# Finding the biaxial strain in the (0001) plane that gives HgS (P3_221) a chosen mean nearest-neighbour distance

Suppose we need the mean nearest-neighbour distance of HgS (P3_221) to be 2.4161 Å, within 0.0005 Å. We find the biaxial strain in the (0001) plane that achieves this by calculating with PET-OMat-S+D3(BJ) in UPET at one setting after another. The available settings are -3, -2, -1 and 0 %. Any answer therefore has to be one of these values.

A first run at 0 % returns 2.4100 Å. We started at the edge of the range of settings. That result was too low, which left only the settings on one side as candidates. Of these, -2 % came next, with a result of 2.4164 Å. This result meets the target within the tolerance, so we stopped the search at this point.